The effective hole mass of Na3BN2 (P2_1/c) depends on the biaxial strain in the (100) plane. We look for the setting that gives 3.275 mₑ, within 0.040 mₑ. Each run uses revTPSS in VASP. All structures are first relaxed with r2SCAN. Only then do we compute the values. Our data set gives results at -1.6, -0.8, 0, +0.8 and +1.6 % only.

We begin with 0 %. This gives 3.170 mₑ. We fall short of the target. A second run at +1.6 % shows the direction. It gives 3.676 mₑ.

The results at 0 % and +1.6 % bracket the target. The next run, at +0.8 %, lies between them and yields 3.392 mₑ. The target of 3.275 mₑ sits between the results of 0 % and +0.8 %, two adjacent settings. Neither is close enough. So the search stops here. The nearer one is 0 %, which gives 3.170 mₑ. A straight line between them meets the target at about +0.38 %.